Search over biaxial strain in the (0001) plane for Ti8Al4CN3 (P-3m1). Goal: strain normal to the plane = -0.5 % within 0.1 %. Runs: r2SCAN, VASP. Runs are available only at -2, -1, +1 and +2 %.

At -1 %: 0.6 %.

The result is too high, and a crystal that is stretched in a plane usually gets thinner across it. That points to +1 %, which was run next and gives -0.6 %.

That meets the tolerance. No further runs needed.